Among 13 crystals that contain nitrogen, we seek one whose basal-plane product of resistivity and mean free path is 21.934 ×10⁻¹⁶ Ω m², to within 0.900 ×10⁻¹⁶ Ω m². Runs in the unnamed plane-wave code with PBEsol give the basal-plane product of resistivity and mean free path candidate by candidate.

Earlier calculations give the Fermi velocity of each candidate:

```
candidate,structure,mean Fermi velocity (×10⁵ m/s)
ZrWN,P3m1,6.30
ZrTiCN,R3m,6.67
HfNbN,P3m1,3.59
Ti2InN,R3m,2.59
WMoN2,P-6m2,6.37
ZrTiN2,P4/mmm,7.49
TiWN,P3m1,5.47
Zn2InN,R-3m,6.10
HfTiCN,R3m,6.71
ZrNbCN,P3m1,4.91
Hf2AlN,R-3m,5.17
HfMoCN,P3m1,3.59
Ti2CN,R-3m,6.14
```

Earlier results for crystals that contain nitrogen show a trend: as the Fermi velocity grows, the basal-plane product of resistivity and mean free path mostly falls. This trend steers the choice of the next candidate.

The first candidate is TiWN, with a basal-plane product of resistivity and mean free path of 10.410 ×10⁻¹⁶ Ω m². The result stays under the target. The next candidate, HfNbN, has a lower Fermi velocity (3.59 ×10⁵ m/s) and gives 33.236 ×10⁻¹⁶ Ω m². The linear estimate from the last two results is a Fermi velocity of about 4.52 ×10⁵ m/s. The nearest remaining candidate is ZrNbCN, at 4.91 ×10⁵ m/s, which gives 29.190 ×10⁻¹⁶ Ω m². That is too high, so the next candidate has a higher Fermi velocity: Hf2AlN, at 5.17 ×10⁵ m/s. It gives 16.498 ×10⁻¹⁶ Ω m². The search ends without a match. The results so far and the search rule place the wanted crystal at a Fermi velocity between 4.91 ×10⁵ m/s and 5.17 ×10⁵ m/s, but no untried candidate falls in that range. The closest result is that of Hf2AlN, at 16.498 ×10⁻¹⁶ Ω m².